# Biaxial strain in the (0001) plane needed for a given in-plane stress of TaCrMoC3 (P3m1)

This search looks for the biaxial strain in the (0001) plane at which TaCrMoC3 (P3m1) has an in-plane stress of 10.42 GPa, within 1.00 GPa. Each run uses MACE-MPA-0 in MACE. Runs are available only at -2, -1, +1 and +2 %.

The first setting is +1 %. It gives 5.22 GPa.
The last result was too low. The next setting was chosen on the side indicated by a known effect. That effect is that more stretching needs more tensile stress. With +2 %, the value is 9.95 GPa.
No further runs are needed. The tolerance is met.